## Search for the strain along [110] under uniaxial stress at which TaAl2Ir (I-4m2) reaches a target transverse strain

The strain along [110] under uniaxial stress at which the transverse strain of TaAl2Ir (I-4m2) equals 0.3 % within 0.1 % is sought. Calculations are carried out with PBEsol in VASP 6.6.1. No setting other than -2.4, -1.2, +1.2 and +2.4 % can be used in a run.

The initial setting is -2.4 %, for which the calculation gives 0.6 %. Because a crystal that is stretched in one direction usually shrinks across it and the current value is too high, -1.2 % is chosen for the next run. It yields 0.3 %. With this result inside the tolerance, the search is complete after two runs.